Out of 9 crystals of space group Pmma, we want the one with a volume per atom of 22.5 Å³, within 0.8 Å³. Calculations use PBE in the unnamed plane-wave code and treat one candidate at a time.

For each candidate we already have the mean atomic mass, which is shown here.

| candidate | mean atomic mass (u) |
|---|---|
| Ge4S | 65 |
| NiSi | 43 |
| Si | 28 |
| NaF | 21 |
| PtAs | 135 |
| Sb | 122 |
| BeH2 | 4 |
| AuIr | 195 |
| Te | 128 |

Among crystals of space group Pmma, a higher mean atomic mass has so far mostly gone with a larger volume per atom. This guides the choice of the next candidate.

Our first candidate, Te, gives 36.1 Å³. The value exceeds the target. Next is Si, with a lower mean atomic mass, namely 28 u. The calculation gives 22.5 Å³. The search ends here, since this is the crystal we wanted.